We wish to know the shear strain between [0001] and [1-100] at which the mean nearest-neighbour distance of Li2HfWO6 (R3) comes to 1.955 Å, give or take 0.001 Å. Calculations with PBE, carried out in VASP 6.6.1, will settle the question. It should be borne in mind that the computations are limited to 0, +1.5, +3 and +4.5 %.

The first run, at +1.5 %, gives 1.962 Å. This is too high, and a single run cannot tell us which way to go, so a second run is made at +4.5 %. It gives 1.949 Å. A straight line through the last two runs reaches the target at about +3.1 %. The nearest available setting is +3 %, which gives 1.955 Å. This is within the tolerance, so the search stops here.